Crystals that contain gallium screened for a target band gap

There are 12 crystals that contain gallium to choose from. We look for one with a band gap of 1.42 eV, within 0.10 eV. The band gap is calculated with r2SCAN+rVV10 in VASP, one candidate at a time. The structures used here come from an earlier relaxation with PBEsol.

The mean atomic mass is already known for each candidate. The table lists it.

```json
[
  {"candidate": "Ga5As3P2 (R3m)", "mean atomic mass (u)": 64},
  {"candidate": "Ga3InN4 (Cm)", "mean atomic mass (u)": 48},
  {"candidate": "Al3GaAsN3 (Amm2)", "mean atomic mass (u)": 33},
  {"candidate": "MgGa4CdO8 (F-43m)", "mean atomic mass (u)": 39},
  {"candidate": "Y2ScGaN4 (R3m)", "mean atomic mass (u)": 44},
  {"candidate": "GaBiO3 (R3c)", "mean atomic mass (u)": 65},
  {"candidate": "Zn3GaInO6 (R3m)", "mean atomic mass (u)": 43},
  {"candidate": "LiGa2Ir (Heusler)", "mean atomic mass (u)": 85},
  {"candidate": "Al2Ga2GeO8 (C2/m)", "mean atomic mass (u)": 30},
  {"candidate": "AlGaInAs3 (P3m1)", "mean atomic mass (u)": 73},
  {"candidate": "Ga3Sb2P (I-4m2)", "mean atomic mass (u)": 81},
  {"candidate": "Al2Ga3N5 (Cm)", "mean atomic mass (u)": 33}
]
```

Earlier data on crystals that contain gallium help here. In these, the band gap is mostly smaller where the mean atomic mass is higher. This tells us which candidate to try.

Al2Ga3N5 is calculated first. Its band gap is 3.04 eV.

The last result is too high. We therefore try Ga5As3P2, whose mean atomic mass of 64 u is higher. This gives 1.31 eV.

The last result is too low. We therefore try Y2ScGaN4, whose mean atomic mass of 44 u is lower. This gives 0.95 eV.

Y2ScGaN4 did not behave as the rule of thumb predicts. Its result moved away from the target. The mean atomic mass is only a rough guide. We go on. We are below the target. Next is MgGa4CdO8, with a lower mean atomic mass of 39 u. Its result is 2.88 eV.

A straight line through the last two results puts the target at a mean atomic mass of about 43 u. Of the remaining candidates, Zn3GaInO6 comes nearest, with 43 u. It gives 1.47 eV.

The value agrees with 1.42 eV within the tolerance. So this crystal is the one we wanted.